Using PET-MAD-S 1.6 in UPET 0.3.1, we calculate the Young's modulus of candidates from a set of 10 crystals that contain gallium, one at a time, until one lies within 6.0 GPa of 145.5 GPa.

The table below lists the volume per atom of each candidate, taken from earlier calculations.

| candidate | structure | volume per atom (Å³) |
|---|---|---|
| AlGa3Sb2As2 | Amm2 | 25.84 |
| Al2GaP2N | P3m1 | 16.90 |
| Al2GaP3 | P3m1 | 20.43 |
| AlGa2InSbAs3 | Pm | 25.68 |
| Ga2InBi3 | P3m1 | 34.16 |
| Nb12Al2GaSn | Fm-3 | 17.82 |
| Sc2AlGaN4 | Imm2 | 10.20 |
| GaIn4P5 | R3m | 24.62 |
| AlGa3Bi3P | Cm | 28.90 |
| AlGaRh2 | Heusler | 13.32 |

Among crystals that contain gallium, a larger volume per atom mostly goes with a lower Young's modulus, according to earlier results. That helps us decide which candidate to try.

We start with Sc2AlGaN4, which gives 375.6 GPa.

Too high. We pick AlGa3Sb2As2, whose volume per atom is larger at 25.84 Å³, and obtain 86.0 GPa.

From a straight line through the last two results, the target should sit at a volume per atom of about 22.63 Å³. GaIn4P5, with 24.62 Å³, is the nearest remaining candidate and gives 84.8 GPa.

The result for GaIn4P5 breaks the rule of thumb, a reminder that the volume per atom is not the only factor. The search continues. Since the result is too low, the next candidate should have a smaller volume per atom. We take Al2GaP3 (20.43 Å³) and get 119.7 GPa.

A straight line through the last two results puts the target at a volume per atom of about 17.33 Å³. Among the remaining candidates, Al2GaP2N comes nearest (16.90 Å³), and it gives 144.7 GPa.

Its value is close enough to 145.5 GPa, which makes it the crystal we wanted. The search took five runs.